### Search among elemental crystals for a target elastic constant C11

The target is an elastic constant C11 of 631.8 GPa, within 20.0 GPa. The candidates are 13 elemental crystals. Each run uses PBEsol in GPAW on one candidate.

The following table gives the volume per atom of each candidate. The values come from earlier calculations.

| candidate | structure | volume per atom (Å³) |
|---|---|---|
| Te | P3_221 | 31.711 |
| Ca | bcc | 40.550 |
| Ti | P6/mmm | 16.445 |
| Sc | fcc | 23.570 |
| Nb | P6/mmm | 17.782 |
| Ru | hcp | 13.295 |
| Mg | bcc | 22.451 |
| Pd | P6_3/mmc | 14.603 |
| Ag | bcc | 16.767 |
| Rh | fcc | 13.619 |
| Re | fcc | 14.599 |
| Ba | bcc | 58.427 |
| Ta | P6/mmm | 18.037 |

For elemental crystals, earlier results link volume per atom and elastic constant C11. A higher value of one mostly comes with a lower value of the other. The choice of candidates follows this.

1. Candidate 1 is Ca, with an elastic constant C11 of 13.9 GPa.
2. This result is too low. A crystal with a smaller volume per atom is therefore next. This is Ru, with a volume per atom of 13.295 Å³. It gives 628.2 GPa.

The result for Ru is 628.2 GPa. This meets the target.